This section describes how I searched 14 films that contain arsenic for an electron affinity of 3.740 eV (within 0.100 eV), computing the electron affinity for each candidate in turn with WC in SIESTA 5.4.2. I took the geometries from a prior relaxation with PBEsol. From earlier calculations, I have the following values of band gap for the candidates.

| candidate | crystal structure | film | band gap (eV) |
|---|---|---|---|
| GaAlAs2(11-20) | P3m1 | 4.0 Å | 1.918 |
| BaCdAsF(100) | P4/nmm | 6.6 Å | 0.728 |
| AlGa2Sb2As(010) | Imm2 | 4.2 Å | 1.159 |
| CaCd2As2(11-20) | P-3m1 | 6.6 Å | 0.306 |
| AlIn2As3(010) | Imm2 | 18.9 Å | 0.846 |
| NaSrAs(10-10) | P-62m | 20.2 Å | 0.697 |
| InAs(10-10) | wurtzite | 11.2 Å | 0.674 |
| BaCa2As2(100) | Cmc2_1 | 9.3 Å | 0.622 |
| Ca4As2O(100) | I4/mmm | 4.5 Å | 1.665 |
| In3SbAsP(010) | Cm | 4.4 Å | 1.575 |
| Al4GaAs2P3(11-20) | R3m | 5.9 Å | 0.266 |
| Al5As3P2(100) | I-4m2 | 5.9 Å | 0.196 |
| Al3Ga2InAs6(010) | Cm | 18.3 Å | 0.879 |
| Ga3AlAs4(11-20) | P3m1 | 8.0 Å | 1.453 |

To choose among the candidates, I relied on earlier results for films that contain arsenic: in these, the electron affinity is mostly smaller where the band gap is larger.

The electron affinity of AlIn2As3(010), the first candidate, is 4.067 eV. Since the result exceeds the target, the next candidate has a larger band gap. I took AlGa2Sb2As(010) (1.159 eV) and obtained 3.679 eV. That is within the tolerance of the target, and I stopped the search at this crystal.